Which of the crystals that contain copper has the wanted formation energy: work so far

The question is which of 15 crystals that contain copper has a formation energy of −0.80 eV/atom, within 0.04 eV/atom. We calculate the formation energy with PET-MAD-S 1.6 in UPET, one candidate at a time. Previous calculations supply the volume per atom of each candidate. They are summarised in the following table.

| candidate | structure | volume per atom (Å³) |
|---|---|---|
| InCuTe2 | I-42d | 30.273 |
| InCuAg2Au | R3m | 17.549 |
| GaCuS2 | I-42d | 18.642 |
| CaZnCu4 | Cmmm | 15.119 |
| Sc4CuAu3 | Im-3m | 18.977 |
| CuSbN2 | I-42d | 13.218 |
| Cu2Sn | I4/mmm | 15.603 |
| Al2CuRu | Cmmm | 13.034 |
| Cu2GeSe3 | Cc | 21.584 |
| Cu2HgGeTe4 | Aem2 | 29.074 |
| Cs2CuBiBr6 | P4/mmm | 34.841 |
| TiCu4W3 | I4mm | 14.014 |
| Cu3AgSe2 | R-3m | 17.078 |
| VCu3S4 | P-43m | 19.688 |
| Mg2Cu | Fddd | 17.741 |

A useful guide comes from earlier results for crystals that contain copper: where the volume per atom is larger, the formation energy is mostly lower.

1. For the first candidate, Cu2GeSe3, the result is −0.29 eV/atom.
2. The result is above the target, which points to a crystal with a larger volume per atom. Next is InCuTe2 (30.273 Å³), giving −0.37 eV/atom.
3. The target lies lower, so we went to a crystal with a larger volume per atom: Cs2CuBiBr6, at 34.841 Å³, which gives −1.31 eV/atom.

After three runs, we stop here without a suitable crystal. To meet the target of −0.80 eV/atom, the volume per atom should lie between 30.273 Å³ and 34.841 Å³, as both our results and the search rule indicate. No remaining candidate has volume per atom in that interval. The closest we came was InCuTe2, with −0.37 eV/atom.